### Which biaxial strain in the (110) plane gives ZnN2O6 (Pa-3) the wanted effective hole mass

Target: an effective hole mass of 3.21 mₑ, within 0.02 mₑ, for ZnN2O6 (Pa-3). Setting varied: biaxial strain in the (110) plane. Method: PBEsol in VASP. Only the settings -4.5, -3, -1.5 and 0 % can be computed.

The search starts at 0 %, which gives 3.40 mₑ.

Starting from an end of the range gave a value that was too high. All remaining settings lie on one side, and -3 % is next. The result is 3.21 mₑ.

That result meets the target of 3.21 mₑ within the tolerance. The search stops after two runs.